Pressure and the band gap of GeTe (R3m)

The task is to find the pressure at which the band gap of GeTe (R3m) reaches 0.550 eV, within 0.005 eV. PBE calculations in CP2K provide the answer. The available runs cover 0, 0.5, 1 and 2 GPa and no settings in between.

The first run, at 0 GPa, gives 0.566 eV.

The search opens at the extreme end of the range, and the result there is too high. That leaves settings on one side only. We run 0.5 GPa next and obtain 0.552 eV. This is close enough to 0.550 eV to meet the tolerance, so no further runs follow.